Which pressure puts the mean nearest-neighbour distance of AlP (wurtzite) at 2.356 Å, within 0.001 Å? Calculations with PBE+D3 in Quantum ESPRESSO 7.5 settle it. Runs are only available at 0, 0.5, 1 and 1.5 GPa.

The first run, at 0 GPa, gives 2.370 Å.

So far the result is too high. Because pressure usually brings the atoms closer together, the setting moves to 1 GPa, which gives 2.361 Å.

The last two runs, joined by a straight line, put the target near 1.56 GPa. The closest available, 1.5 GPa, gives 2.356 Å.

That is within the tolerance, so the search stops here.